Identifying a crystal with a prescribed mean nearest-neighbour distance among crystals that contain silver

To find a crystal among 15 crystals that contain silver whose mean nearest-neighbour distance equals 1.9429 Å within 0.0400 Å, we calculated the mean nearest-neighbour distance candidate by candidate using SevenNet-l3i5 in SevenNet.

Each candidate's mean atomic mass was known beforehand and is given in the table below.

| candidate | mean atomic mass (u) |
|---|---|
| MnAg (CsCl type) | 81 |
| AgAuPb8 (C222) | 196 |
| AgSn (NiAs type) | 113 |
| Ag2Se (antifluorite) | 98 |
| Ni3CuAg2Sn2 (Pmm2) | 87 |
| Cu5AgPt2 (Cmmm) | 102 |
| Hf2Ag (Cmmm) | 155 |
| AlCu2Ag (P2/m) | 65 |
| AlAgTeS (P1) | 74 |
| Ag2SiO3 (Cmcm) | 49 |
| Ca2AgGe (P4/mmm) | 65 |
| CdAg2Ge (Heusler) | 100 |
| CuAgO2 (C2/m) | 51 |
| Co3Ag3Sn2 (R3m) | 92 |
| Al2Ni2Cu3Ag (Pmm2) | 59 |

The choice of candidates was guided by earlier results for crystals that contain silver, in which a higher mean atomic mass mostly goes together with a larger mean nearest-neighbour distance.

For the first candidate, MnAg, we obtain a mean nearest-neighbour distance of 2.7750 Å. The value exceeds the target, and we therefore selected Ag2SiO3, whose mean atomic mass of 49 u is lower. Its calculation gives 1.8251 Å. A straight line through the last two results puts the target at a mean atomic mass of about 53 u. Of the candidates left, CuAgO2 comes nearest, with 51 u. It gives 1.9550 Å. This crystal is therefore the one sought, and the search ended after three runs.